Which biaxial strain in the (111) plane gives BN (zinc blende) the wanted volume per atom

Calculations with PET-OMat-S in UPET 0.3.1 serve to determine the biaxial strain in the (111) plane at which BN (zinc blende) reaches a volume per atom of 5.947 Å³, within 0.020 Å³. Calculations can be carried out only at the following settings: -2, -1, 0, +1 and +2 %.

At +1 %, the first run gives 6.052 Å³.
It is known that stretching a crystal usually gives it more volume. With the current value too high, the search moves to 0 %, and the run returns 5.944 Å³.
Here the result falls within the tolerance, which concludes the search.